For Ti3VO8 (C2/m) I look for the share of Ti replaced by Hf that brings the maximum atomic spin moment to 0.82 μB within 0.01 μB. The runs are PBEsol calculations done in VASP 6.6.1. Calculations can be done at 0, 33.3, 66.7 and 100 % and at no other settings.

Beginning with 33.3 %, I get 0.90 μB. That is too high, and one run does not show which way to go, so I make a second run at 100 %. It gives 0.98 μB. The direction was wrong. At 0 %, on the opposite side, the result is 0.82 μB. This run settles the question. The setting 0 % gives 0.82 μB.